Here I determine the biaxial strain in the (0001) plane at which NbAu2 (P6/mmm) reaches a volume per atom of 18.00 Å³, within 0.04 Å³, by calculation with r2SCAN in GPAW 26.7.0. Only the following settings can be computed: 0, +1, +2 and +3 %.

The first run, at 0 %, gives 17.43 Å³. So far the value is too low. From physics, stretching a crystal usually gives it more volume. I therefore continue with +1 %, and the result is 17.70 Å³. A straight line through the last two runs reaches the target at about +2.1 %. The nearest available setting is +2 %, which gives 17.98 Å³. The result lies within the tolerance, and I end the search.